## Which biaxial strain in the (010) plane gives the wanted volume per atom for SrBiIO2 (Cmcm)

The question was which biaxial strain in the (010) plane brings the volume per atom of SrBiIO2 (Cmcm) to 22.712 Å³, give or take 0.020 Å³. I answered it with PBEsol runs in the unnamed code. Keep in mind that the settings are limited to -1, -0.5, 0, +0.5 and +1 %.

The starting point was 0 %, which gave 22.484 Å³. So far the value is too low. Since stretching a crystal usually gives it more volume, the next setting should be +0.5 %. It gives 22.593 Å³. Drawing a straight line through the last two points gives about +1.05 %. The closest I could run was +1 %, which gave 22.701 Å³. This lies within the tolerance of the target. The search took three runs.